Which biaxial strain in the (0001) plane brings WMo3TeS7 (P3m1) to the wanted band gap

I searched for the biaxial strain in the (0001) plane at which the band gap of WMo3TeS7 (P3m1) is 0.264 eV, give or take 0.030 eV, using PBE+D3(BJ) in GPAW. For the setting itself, the options are limited to -2, -1, 0, +1 and +2 %.

At 0 %, the first result was 0.369 eV.

The value was above the target, so I added a run at +2 % to see the direction. That gave 0.000 eV.

Going by a straight line through the last two points, about +0.6 % should hit the target. The nearest setting, +1 %, gave 0.201 eV.

Neither of the adjacent settings 0 % and +1 % gets within the tolerance, although 0.264 eV lies between what they give. The best of them is +1 %, with 0.201 eV. By linear interpolation the target would be reached at about +0.6 %, which is not one of the available settings.